This section searches 9 crystals that contain sulfur for one whose band gap is 0.5 eV, within 0.1 eV. Each candidate is calculated separately with HSE06@PBE in GPAW. These calculations used structures relaxed in advance with LDA.

For each candidate, the mean atomic mass is known in advance. The values are:

```
candidate	structure	mean atomic mass (u)
Na3PS4	P-42_1c	28.52
MgSnSeS	R3m	63.51
Mg3ZnS4	P3m1	33.32
ZrSnPb2S2O4	I4/m	75.24
Na2S	antifluorite	26.01
Zn2GeSe2S2	Fmm2	60.78
Zn8Te2Se3S3	P3m1	69.46
PbS	rock salt	119.63
K2PtSeS	Pmmn	76.86
```

In selecting candidates, use was made of the observation that crystals that contain sulfur with a higher mean atomic mass mostly have a smaller band gap, according to earlier results.

The first calculation, for Zn2GeSe2S2, yields a band gap of 2.8 eV.

The result lies above the target, so PbS, whose mean atomic mass is higher at 119.63 u, is calculated next. It yields 0.5 eV.

Its value lies within the tolerance, and it is thus the crystal sought.